## Finding the strain along [0001] under uniaxial stress that gives SiC (wurtzite) a chosen minimum direct gap

For SiC (wurtzite), what strain along [0001] under uniaxial stress gives a minimum direct gap of 4.954 eV within 0.006 eV? Calculations with G0W0@PBE, done in ABINIT 10.8.3, will tell us. Before these calculations, the structures had been relaxed with another method, PBE. Keep in mind that the search is limited to the settings -1, -0.5, 0, +0.5 and +1 %, because runs can only be carried out at these.

At -0.5 %, the starting point, the calculation yields 4.871 eV. We are below the target. To learn which way to go, we need a second run, and at +0.5 % it gives 4.936 eV.

The last two runs define a straight line, and it meets the target at about +0.78 %. Since +1 % is the nearest setting we can use, we run there and find 4.966 eV. Here the search stops without success. Settings +0.5 % and +1 % sit next to each other, and their results fall on either side of 4.954 eV, but neither is close enough. The nearer one is +1 %, which gave 4.966 eV. Drawing a straight line between the two results puts the target at roughly +0.80 %.

To see the runs side by side, the table below gives each of them in the order it was carried out.

| strain (%) | minimum direct gap (eV) |
|---|---|
| -0.5 | 4.871 |
| 0.5 | 4.936 |
| 1 | 4.966 |